For SiGeSnN4 (Pm), we searched for the biaxial strain in the (100) plane yielding a mean nearest-neighbour distance of 1.831 Å within 0.001 Å, with each run calculated at the PET-OMAD-S level in UPET. Runs can be carried out only at 0, +1.5, +3 and +4.5 %, with no intermediate settings.

The search starts at 0 % with a result of 1.816 Å.

It is known that stretching a crystal usually moves its atoms apart. As the value reached so far is too low, the search moves to the side this points to, where +3 % gives 1.831 Å.

The value is within the tolerance, which ends the search.